**Finding the biaxial strain in the (001) plane that gives Si5Sn (I-4m2) a chosen volume per atom**

The task is to find the biaxial strain in the (001) plane at which Si5Sn (I-4m2) has a volume per atom of 20.696 Å³, within 0.080 Å³, using LDA in CP2K. The choice is limited to -3, -1.5, 0, +1.5 and +3 %, since runs are possible only there.

A first run at 0 % yields 21.495 Å³. The value so far is too high. Since stretching a crystal usually gives it more volume, the next setting is -1.5 %, which gives 21.102 Å³. By a straight line through the last two points the target lies at about -3.0 %. The run at -3 %, nearest to it, gives 20.700 Å³. The target is reached at -3 %, where the value is 20.700 Å³.